MoP (WC type) and biaxial strain in the (0001) plane: a step-by-step search for a wanted volume per atom

In this example we want to find the biaxial strain in the (0001) plane at which the volume per atom of MoP (WC type) comes to 14.40 Å³, within 0.03 Å³. We answer this with calculations using PBEsol in VASP. Only -1.2, 0, +1.2 and +2.4 % are available as settings for the runs, and any answer must be chosen from among them.

We begin with a first run at 0 %, which gives 14.15 Å³.
With a value that is too low, we can use what physics tells us to pick the next setting. In this case stretching a crystal usually gives it more volume, which points toward +2.4 %, and that setting gives 14.62 Å³.
If we draw a straight line through the two most recent results, it meets the target near +1.3 %. We therefore run at +1.2 %, the closest available setting, and get 14.38 Å³.
The result lies within the tolerance, which means the search is finished. Reaching 14.40 Å³ took three runs.